Which of 14 crystals of space group P3m1 had a density of 2.32 g/cm³, within 0.30 g/cm³? The density was calculated for one candidate at a time with PBE in VASP 6.6.1.

For each candidate, the mean atomic mass was known beforehand:

| candidate | mean atomic mass (u) |
|---|---|
| Al3NiCu | 40.6 |
| Nb2WCN2 | 68.3 |
| Ti2AlCu | 46.6 |
| Mg4As2S | 39.9 |
| GeSn3O8 | 46.4 |
| NaNiCuS2 | 41.9 |
| Ga2InN3 | 49.4 |
| Cd5HgTe4Se2 | 119.2 |
| ZrSi2Ge3 | 60.9 |
| Ta3Nb3C4 | 87.0 |
| RbLiSO | 35.1 |
| AlFeSbN | 54.6 |
| In2BSb2As | 93.1 |
| ZrNb3Mo2C3 | 66.4 |

Among crystals of space group P3m1, a higher mean atomic mass had mostly gone together with a higher density in earlier results. The search made use of this.

ZrSi2Ge3 was calculated first. Its density came to 4.18 g/cm³. With the result too high, the next pick was GeSn3O8, whose mean atomic mass was lower at 46.4 u. It gave 2.83 g/cm³. The last two points, on a straight line, placed the target at a mean atomic mass of about 40.9 u. Among those left, Al3NiCu with 40.6 u came closest. Its result was 4.69 g/cm³. Al3NiCu went against the rule of thumb and moved the result away from the target. Other factors besides the mean atomic mass were at work, and the search continued. With the result too high, the next pick was RbLiSO, whose mean atomic mass was lower at 35.1 u. It gave 2.48 g/cm³. With that result, the search had found its crystal after four runs.